The Debye temperature of InCuSe2 (I-42d) should come to 258 K, within 3 K. The question is which share of Se replaced by S achieves this. Runs with r2SCAN in the unnamed code are used to find out. Only 0, 25, 50, 75 and 100 % can be used. Other settings are not available for runs.

The opening run uses 0 %. It yields 233 K.
Run one sat at the edge of the available settings. It came out too low. The remaining candidates all lie on one side. Next is 50 %. Its value is 259 K.
The result meets the target of 258 K within the tolerance. The search stops after two runs.